### The strain along [010] under uniaxial stress at which TiO2 (C2/m) reaches a target volume per atom

Runs with PET-MAD-S 1.6 in UPET 0.3.1 are used to find the strain along [010] under uniaxial stress at which TiO2 (C2/m) has a volume per atom of 11.91 Å³, to within 0.01 Å³. Calculations are available only at the following settings: -1.5, -0.75, 0, +0.75 and +1.5 %.

The search begins at +1.5 %, which gives 11.95 Å³. It is known that stretching a crystal usually gives it more volume. With the current value too high, the next run therefore uses 0 % and returns 11.88 Å³. The last two runs, joined by a straight line, point to about +0.64 %. The nearest setting that can be used is +0.75 %, giving 11.91 Å³. That is close enough to 11.91 Å³, and no further runs are made. In total three runs were needed.